At which biaxial strain in the (001) plane does the mean nearest-neighbour distance of AlGaInP3 (Imm2) reach 2.452 Å, to within 0.002 Å? Calculations with GFN1-xTB in tblite answer this. No setting other than -2, -1, 0, +1 and +2 % can be run.

Starting at 0 %, the value comes out at 2.436 Å.

So far the result is too low. It is known that stretching a crystal usually moves its atoms apart. The search therefore moves to +1 %, which gives 2.444 Å.

A straight line through the last two runs reaches the target at about +2.0 %. The nearest available setting, +2 %, gives 2.451 Å.

That meets the target of 2.452 Å within the tolerance, so no further runs are needed.